The biaxial strain in the (001) plane needed for a given mean nearest-neighbour distance of NdZnSbO (P4/nmm)

To find the biaxial strain in the (001) plane at which NdZnSbO (P4/nmm) has a mean nearest-neighbour distance of 2.4802 Å within 0.0009 Å, runs at several settings are calculated with LDA in VASP. Calculations are available only at -1.5, -0.75, 0, +0.75 and +1.5 %.

Starting at 0 %, the result is 2.4855 Å.

So far the value is too high. It is known that stretching a crystal usually moves its atoms apart, and this points to -0.75 % as the next setting. The calculation there gives 2.4807 Å.

This meets the target of 2.4802 Å within the tolerance, which ends the search.